In this part we want to find which of 12 crystals that contain zirconium has a formation energy of -2.89 eV/atom, within 0.10 eV/atom. The formation energy is calculated for one candidate at a time with PBE in VASP. Here are the mean nearest-neighbour distances of all the candidates, as found in earlier calculations.

\begin{tabular}{lr}
\hline
candidate & mean nearest-neighbour distance (Å) \\
\hline
SrZr2SnO6 (Pmm2) & 2.1377 \\
Zr2HfTi3N6 (P3m1) & 2.1913 \\
ZrHfNb3N5 (Imm2) & 2.2196 \\
Zr2NbO6 (I4/mmm) & 2.1997 \\
MgZrO3 (R3c) & 2.0508 \\
ZrTi2VO8 (Cmm2) & 1.9261 \\
ZrTi2PbO6 (R32) & 2.0491 \\
ZrHfGe2O6 (P4/mmm) & 2.2208 \\
Zr4Al3Ga (Pmmm) & 2.9814 \\
Sc3Zr3FeTe2 (Amm2) & 2.8225 \\
Zr2Ag (I4/mmm) & 3.0404 \\
ZrWN2 (P4/mmm) & 2.2330 \\
\hline
\end{tabular}

For crystals that contain zirconium, a larger mean nearest-neighbour distance usually goes along with a higher formation energy, based on earlier results. This helped us choose the next candidate.

1. We started with Zr4Al3Ga, which gives -0.46 eV/atom.
2. Since this is too high, the next candidate should have a smaller mean nearest-neighbour distance. We chose SrZr2SnO6 (2.1377 Å) and got -2.88 eV/atom.

That is close enough, so this is the one.